## Tuning the lattice parameter c of MgZnTe2 (P3m1) by share of Te replaced by Se

Calculations with PBEsol in ABINIT 10.8.3 are used to find the share of Te replaced by Se at which MgZnTe2 (P3m1) attains a lattice parameter c of 7.219 Å, to within 0.030 Å. Calculations are available only at the settings 0, 16.7, 83.3 and 100 %.

The search begins at 0 %, where the result is 7.299 Å.

The value from the first run, made at the end of the available range, is too high. The search accordingly moves to the settings that remain on one side, beginning with 16.7 %, which gives 7.226 Å. The result therefore matches the target of 7.219 Å within the tolerance, and no further runs are needed.